**The strain along [001] under uniaxial stress at which SrGe2PbO6 (P4/mmm) reaches a given volume per atom**

At what strain along [001] under uniaxial stress does the volume per atom of SrGe2PbO6 (P4/mmm) come to 11.70 Å³, within 0.01 Å³? This is answered by calculations with SevenNet-0, carried out in SevenNet 0.13.0. The settings covered by the runs are 0, +0.75, +1.5 and +2.25 %. No other settings can be checked with this data.

The first setting tried is 0 %, and the result is 11.66 Å³.

So far the value is too low. It is known that stretching a crystal usually gives it more volume. This points to +0.75 % as the next setting, and the run there gives 11.70 Å³. The result is within the tolerance, so the search stops here.